## Search for a target mean nearest-neighbour distance among crystals that contain niobium

Which of 12 crystals that contain niobium has a mean nearest-neighbour distance of 2.7537 Å, to within 0.0300 Å? The mean nearest-neighbour distance is obtained candidate by candidate from r2SCAN calculations in the unnamed code. Already known for all candidates is the mean atomic mass, shown in the table below.

| candidate | structure | mean atomic mass (u) |
|---|---|---|
| Nb5V4W | P4/mmm | 85.2 |
| TaNbMo | I4mm | 123.3 |
| Ta2Nb2CN | P3m1 | 95.6 |
| Zr2Nb3N5 | R-3m | 53.1 |
| Nb4MoN5 | R-3m | 53.8 |
| NbSbO4 | Pna2_1 | 46.4 |
| NbGaPb2O6 | Amm2 | 67.3 |
| Ta5NbC6 | P-3m1 | 89.1 |
| Nb2VCN2 | P-6m2 | 46.1 |
| Nb2AlN | P6_3/mmc | 56.7 |
| TaNbBi2 | Imm2 | 173.0 |
| TaNb4N5 | I4/mmm | 62.3 |

In earlier work on crystals that contain niobium, crystals with a higher mean atomic mass were mostly found to have a larger mean nearest-neighbour distance. The search uses this tendency to select candidates. Calculated first, NbGaPb2O6 has a mean nearest-neighbour distance of 2.0300 Å. The value lies below the target. The search therefore moves to TaNbBi2, with a higher mean atomic mass of 173.0 u, and obtains 2.8695 Å. This is too high, so a crystal with a lower mean atomic mass is taken next: TaNbMo, whose mean atomic mass is 123.3 u. It gives 2.7706 Å. The result matches the target of 2.7537 Å within the tolerance, so this is the crystal that was looked for.